### Finding the biaxial strain in its plane that sets the minimum direct gap of GaInSe2 (single layer)

We wish to know the biaxial strain in its plane at which the minimum direct gap of GaInSe2 (single layer) comes to 1.347 eV, give or take 0.020 eV. Calculations with PBEsol, carried out in FLEUR MaX-R8.1, will settle the question. The crystal structures had been relaxed beforehand with PBE. It should be borne in mind that the computations are limited to -1.5, -0.75, 0, +0.75 and +1.5 %.

The opening run is made at 0 %, and it returns 1.463 eV. Since the result is too high and its trend is not yet known, a second calculation is carried out at +1.5 %, giving 1.214 eV. A linear estimate from the last two runs puts the target at roughly +0.70 %. The nearest setting we can use is +0.75 %, and there the result is 1.334 eV. This lies within the tolerance, so we are finished after three runs.